This search looks for the pressure that brings the minimum direct gap of Ta3VO10 (Pm) to 2.86 eV (tolerance 0.01 eV). Calculations use HSE06 in VASP 6.6.1. The structures used here were relaxed with LDA first. The available settings are limited to 0, 3, 6 and 12 GPa, and the answer must be sought among these.

Run 1 at 0 GPa gives 2.68 eV. Since the first run already used an extreme setting and its value was too low, the search can only move one way. 3 GPa is next and gives 2.77 eV. Drawing a straight line through the last two points puts the target near 6.0 GPa. So next is 6 GPa: 2.86 eV. Close enough to 2.86 eV, so we're done.

For the record, every run described so far is listed below in the order it was done.

| pressure (GPa) | minimum direct gap (eV) |
|---|---|
| 0 | 2.68 |
| 3 | 2.77 |
| 6 | 2.86 |